**The volume per atom of ZrTiN2 (R-3m) as a function of strain along [11-20] under uniaxial stress: work so far**

For ZrTiN2 (R-3m), the task is to tune the strain along [11-20] under uniaxial stress until the volume per atom is 10.376 Å³, within 0.008 Å³. Each setting is calculated with PET-OMAD-S in UPET 0.3.1. The setup allows runs at -3.6, -2.4, -1.2 and 0 % only, and nothing in between.

The first run, at 0 %, gives 10.538 Å³. Our current value was too high. Physics helps here: stretching a crystal usually gives it more volume. That fixes the side of the next setting, -1.2 %, and the run there gave 10.489 Å³. The last two runs define a straight line that crosses the target at about -4.0 %. At -3.6 %, the closest setting we can use, the result is 10.379 Å³. That result falls inside the tolerance, and the search ends after three runs.

For reference, all of these runs are collected in the following table in the order they were carried out.

```
strain (%),volume per atom (Å³)
0,10.538
-1.2,10.489
-3.6,10.379
```